This entry looks for the biaxial strain in the (0001) plane at which SiSn (P6_3mc) has a density of 4.513 g/cm³, within 0.005 g/cm³. The runs use r2SCAN in the unnamed plane-wave code. The settings that can be computed are -1.5, -1, -0.5 and 0 %.

The search starts at 0 %. The result there is 4.480 g/cm³. A value that is too low calls for a change of setting. It is known that stretching a crystal usually lowers its density. This points to −1 %. With −1 %, the value is 4.553 g/cm³. A straight line through the last two runs reaches the target at about −0.45 %. The nearest available setting is −0.5 %. It gives 4.516 g/cm³. This is within the tolerance of the target. The search ends.